Here we search among 10 crystals with the zinc-blende structure for a Debye temperature of 122.3 K. A result within 10.0 K counts as a match. We calculate the candidates one after another with CHGNet 0.3.0 in the chgnet package. Before we start, it helps to look at the known mean atomic mass of each candidate, listed below.

| candidate | mean atomic mass (u) |
|---|---|
| CdS | 72.2 |
| HgSe | 139.8 |
| GeC | 42.3 |
| CdTe | 120.0 |
| MgTe | 76.0 |
| AlP | 29.0 |
| HgS | 116.3 |
| SiC | 20.0 |
| ZnS | 48.7 |
| CdSe | 95.7 |

Earlier results for crystals with the zinc-blende structure show that those with a higher mean atomic mass mostly have a lower Debye temperature. We can use this to guide our choice among the candidates.

The first candidate is AlP. Its Debye temperature comes out as 221.2 K. To bring the value down, a crystal with a higher mean atomic mass is needed. ZnS, with a mean atomic mass of 48.7 u, gives 244.3 K. The result for ZnS does not follow the rule of thumb and moves away from the target. So we should not rely on the mean atomic mass alone. The search continues. Since the value exceeds the target, the next candidate should have a higher mean atomic mass. The calculation for MgTe, whose mean atomic mass is 76.0 u, gives 127.1 K. This lies close enough to 122.3 K, so the search ends with this crystal after three runs.